The task is to find, among 10 crystals of space group Cm that contain nitrogen, one whose mean nearest-neighbour distance is 1.925 Å to within 0.010 Å. Each candidate is calculated separately with PET-OMat-S in UPET. Each candidate's mean atomic mass is already available, as the table shows.

| candidate | mean atomic mass (u) |
|---|---|
| Al3Ga3AsN5 | 36 |
| AlGa3InN5 | 42 |
| YAl4GaN6 | 29 |
| Ta3BiN4O4 | 73 |
| Al3In5N8 | 48 |
| Al5In3Sb4P2N2 | 66 |
| TaW5N6 | 99 |
| AlIn2BN4 | 40 |
| Hf2Ta3CN4 | 97 |
| NaLi3Ge8N12 | 33 |

For crystals of space group Cm that contain nitrogen, earlier results show that mean atomic mass and mean nearest-neighbour distance mostly rise together: a higher mean atomic mass usually means a larger mean nearest-neighbour distance. The choice follows from this.

For the first candidate, Al3In5N8, the calculation gives 1.988 Å. Since the value is too high, we choose Al3Ga3AsN5, whose mean atomic mass is lower, at 36 u. Its result is 1.981 Å. Too high. A lower mean atomic mass should help, so the next candidate is YAl4GaN6, with a mean atomic mass of 29 u. It gives 1.927 Å. Since this result lies within the tolerance, this crystal is the one sought.